Here is our question. Which of 14 crystals of two elements has a mean nearest-neighbour distance of 2.9577 Å, within 0.0400 Å? We calculate the mean nearest-neighbour distance for one candidate at a time, using PBEsol in GPAW 26.7.0.

The mean atomic mass does not need to be calculated. The table below gives it for every candidate.

```
candidate    structure  mean atomic mass (u)
NaS              P-62m                 27.52
Rh3Mo2           P-3m1                100.13
In3Pb5            P3m1                172.56
CdBi2           I4_122                176.79
CrPt5             Cmmm                171.23
SrHg         CsCl type                144.11
PtRu2             Immm                132.41
WS2             rutile                 82.65
InAg           WC type                111.34
Al3Cu         P6_3/mmc                 36.12
SrPt2      cubic Laves                159.26
TaAl              R-3m                103.97
RuO2          I4_1/amd                 44.36
SrPb2        CdI2 type                167.34
```

Here is a useful pattern from earlier results. Among crystals of two elements, the mean nearest-neighbour distance is mostly larger when the mean atomic mass is higher. This guides the search.

Let us begin with PtRu2. Its mean nearest-neighbour distance is 2.6376 Å.

This falls short of the target. Next we look for a higher mean atomic mass. We take CdBi2, whose mean atomic mass is 176.79 u. It yields 2.9411 Å.

That is a match. The crystal meets the target of 2.9577 Å, and the search ends after two runs.